Calculations with PET-OMat-S (UPET 0.3.1) were used to establish which biaxial strain in the (0001) plane brings the volume per atom of Sc3Al2N5 (R-3m) to 9.5 Å³, with a tolerance of 0.1 Å³. Only the settings -4.5, -3, -1.5 and 0 % were accessible in the calculations.

Starting at 0 %, the calculation yields 10.3 Å³. The value obtained so far is too high. Since stretching a crystal usually gives it more volume, the next run uses −1.5 %, which gives 10.0 Å³. From a straight line through the two most recent results, the target should be met at roughly −4.0 %. At −4.5 %, the nearest available setting, the result is 9.5 Å³. Since this is within the tolerance, no further runs are needed, and the search is complete after three runs.